At which share of Zr replaced by Hf does Zr3Ti4NbSi8 (Pmm2) have a lattice parameter b of 7.632 Å, to within 0.001 Å? We address this with PBE calculations in VASP. Runs were possible only at the settings 0, 33.3, 66.7 and 100 %.

We begin at 100 %. The result is 7.615 Å. Since the first setting lies at one end of the range, a result that is too low leaves only one side open. The search moves to 66.7 %. This run gives 7.624 Å. A straight line through the last two runs reaches the target at about 37 %. The nearest available setting is 33.3 %. It gives 7.631 Å. This is close enough to the target value of 7.632 Å. The search therefore ends.